My target is a maximum zone-centre phonon frequency without LO shift of 542 cm⁻¹ for NiO (single layer), with a tolerance of 8 cm⁻¹. I vary the biaxial strain in its plane and calculate each setting with PBE in Quantum ESPRESSO. I have set up calculations at -2, 0, +1 and +2 % only. Settings between these values are not possible.

My first calculation was at +2 %. The result is 373 cm⁻¹.

First run: extreme setting, value too low. Remaining settings lie on one side. Run at +1 % gives 410 cm⁻¹.

On a linear estimate through the last two runs, the target lies at about -2.6 %. I used -2 %, the nearest available, and obtained 541 cm⁻¹.

With that, the target of 542 cm⁻¹ is met within the tolerance, after three runs in total.